# A search among crystals of space group I4_1/amd for a wanted band gap

Among 8 crystals of space group I4_1/amd, which one has a band gap of 0.78 eV, within 0.10 eV? To answer this, we calculate the band gap with PW91 in GPAW 26.7.0, one candidate after another. Each structure had first been relaxed with a different method, PBE. The mean atomic mass requires no new calculation. The table shows it for every candidate.

```
candidate  mean atomic mass (u)
TlReS4                       86
AgReS4                       70
ScPO4                        23
HfO2                         70
NaLuO2                       57
ZrTiO4                       34
ZrO2                         41
ZrSiO4                       31
```

Earlier results for crystals of space group I4_1/amd show a pattern. Those with a higher mean atomic mass mostly have a smaller band gap. This guides the choice of candidates. First, ScPO4 is calculated. Its band gap is 4.50 eV. The value is too high. A higher mean atomic mass is called for, so TlReS4 comes next (86 u). The result is 0.80 eV. The result matches the target of 0.78 eV. This crystal is the one sought.